**Identifying a crystal with the required maximum zone-centre phonon frequency without LO shift from among crystals of space group R-3m**

Which of 10 crystals of space group R-3m has a maximum zone-centre phonon frequency without LO shift of 191.43 cm⁻¹, within 20.00 cm⁻¹? Candidates are calculated one by one, using PW91 in SIESTA. The volume per atom of each candidate is known from earlier calculations and is listed below.

```
candidate  volume per atom (Å³)
YGaN2                      12.3
YAlN2                      11.7
LiBiTe2                    30.0
In2AsP                     23.0
InCuO2                     14.4
Li5Zr2                     19.8
HfAlC2                     11.4
AlCu                       13.7
LiRhO2                      9.8
ScInN2                     12.4
```

The selection draws on earlier results for crystals of space group R-3m, in which a larger volume per atom has mostly been accompanied by a lower maximum zone-centre phonon frequency without LO shift.

The first candidate is HfAlC2, with a maximum zone-centre phonon frequency without LO shift of 654.37 cm⁻¹. Being too high, this points towards a larger volume per atom. The candidate LiBiTe2, with a volume per atom of 30.0 Å³, gives 211.03 cm⁻¹. This is the crystal sought, and the search ends after two runs.